Among 13 films that contain indium, a crystal with an ionisation energy of 5.29 eV within 0.05 eV is sought. The ionisation energy is obtained for one candidate after another from PBE+D3(BJ) calculations in CP2K. The crystal structures used here had previously been relaxed with PBEsol.

The following table summarises the band gap of the candidates, taken from earlier calculations.

| candidate | crystal structure | film | band gap (eV) |
|---|---|---|---|
| In5Sb2As3(11-20) | R3m | 8.9 Å | 0.79 |
| Ga3In2As4P(100) | I-4m2 | 8.2 Å | 1.01 |
| In5SbAs3P(11-20) | R3m | 8.7 Å | 0.90 |
| Al2InP3(010) | Imm2 | 17.8 Å | 1.03 |
| GaInO3(0001) | R-3 | 4.7 Å | 1.40 |
| InCuSe2(11-20) | P3m1 | 8.1 Å | 0.67 |
| GaInSbP(11-20) | R3m | 8.4 Å | 0.87 |
| Ga2InN3(100) | Cmc2_1 | 9.9 Å | 1.28 |
| In2SbAs(11-20) | R3m | 8.9 Å | 0.82 |
| Al2GaInO6(10-10) | P-3m1 | 11.0 Å | 1.67 |
| In2S3(0001) | R-3c | 5.9 Å | 1.39 |
| AlGaInP3(010) | Imm2 | 4.0 Å | 1.73 |
| In5As2P3(100) | I-4m2 | 4.2 Å | 1.66 |

Within films that contain indium, earlier results show a higher ionisation energy for most of those with a larger band gap. This serves as a guide in choosing among the candidates.

For AlGaInP3(010), the first candidate, the calculated ionisation energy is 5.56 eV. To lower the result, the next crystal has a smaller band gap: GaInO3(0001), at 1.40 eV. Its calculation gives 5.34 eV. This crystal meets the target of 5.29 eV within the tolerance and is the one sought.